I looked for a crystal among 12 crystals that contain nitrogen with a Young's modulus of 417.7 GPa within 10.0 GPa, calculating one candidate at a time with MACE-MPA-0 in MACE.

For each candidate, the volume per atom is known from previous calculations:

```
candidate,structure,volume per atom (Å³)
Sc4Al3N7,Immm,10.3
HfTi2CN2,P3m1,10.6
Al2PN,Pmn2_1,14.8
TaCrMo2N4,P-6m2,9.9
AlGaPN,Pmn2_1,15.6
LaMgNO,P4/mmm,15.0
Zr2Ta3NbN3,Cm,14.3
HfTa2CN2,P-3m1,11.2
SiGePbN4,Pm,13.9
Ga2CuSiN4,P-6m2,10.5
Zn2Co6BN,P4/mmm,10.7
ZrN,rock salt,12.2
```

Among crystals that contain nitrogen, a larger volume per atom has mostly gone with a lower Young's modulus in earlier results. That guided the choice here.

First candidate: Al2PN, giving 130.4 GPa. That is too low, so the next candidate has a smaller volume per atom: TaCrMo2N4, at 9.9 Å³. It gives 415.3 GPa. This crystal is the one being sought, so the search ends after two runs.